**Screening crystals that contain sulfur for a given band gap**

The aim is to find which of 13 crystals that contain sulfur has a band gap of 0.42 eV, within 0.05 eV. The band gap is calculated with PBEsol+D3(BJ) in GPAW, one candidate at a time. All structures had first been relaxed using PBE, and these calculations start from the relaxed geometries. The mean atomic mass of each candidate is already known and is listed in the table below.

| candidate | structure | mean atomic mass (u) |
|---|---|---|
| CdS | NiAs type | 72.23 |
| K2S3 | Cmc2_1 | 34.88 |
| RbNaAu6S4 | Cm | 118.21 |
| Cd8Te3Se4S | P3m1 | 101.88 |
| Cd2Hg2SeS3 | Pmm2 | 100.14 |
| AgSbS2 | C2/c | 73.44 |
| Hg4Te3S | P-4m2 | 152.15 |
| Cd8TeSe3S4 | P3m1 | 87.00 |
| CdHgTeS | P3m1 | 118.16 |
| Mg3HgSe2S2 | Cm | 61.95 |
| Cd4TeSeS2 | Pm | 90.04 |
| AlGa2InS6 | Cm | 47.36 |
| AlGaIn2S6 | R3 | 51.87 |

In earlier results for crystals that contain sulfur, those with a higher mean atomic mass mostly had a smaller band gap. The search relies on this trend when choosing candidates. For the first candidate, Cd8Te3Se4S, the calculated band gap is 0.00 eV. Since the result is below the target, a crystal with a lower mean atomic mass is chosen next. This is AgSbS2, whose mean atomic mass is 73.44 u, and its result is 1.28 eV. A straight line fitted to the previous two results reaches the target at a mean atomic mass of about 92.55 u. Of those not yet calculated, Cd4TeSeS2 (90.04 u) comes nearest and yields 0.15 eV. From the last two results, a linear estimate puts the target at a mean atomic mass of about 86.07 u. The best match among the remaining candidates is Cd8TeSe3S4, with 87.00 u. It gives 0.39 eV. That result is within the tolerance, so this is the crystal that was sought.